**Finding the shear strain between [001] and [100] at which Al3AsP2 (Pmm2) reaches a set effective hole mass**

The aim is the shear strain between [001] and [100] at which the effective hole mass of Al3AsP2 (Pmm2) comes to 0.342 mₑ, within 0.001 mₑ. The runs use r2SCAN in GPAW 26.7.0. Structures come from a prior relaxation with PBE. No setting other than 0, +1.2, +2.4 and +3.6 % can be run.

The search starts at 0 %, which gives 0.426 mₑ. The opening run, at an extreme setting, gave too high a value. That leaves settings on a single side. Next is +2.4 %, with a result of 0.342 mₑ. The result lies close enough to 0.342 mₑ, within the tolerance, and the search is complete.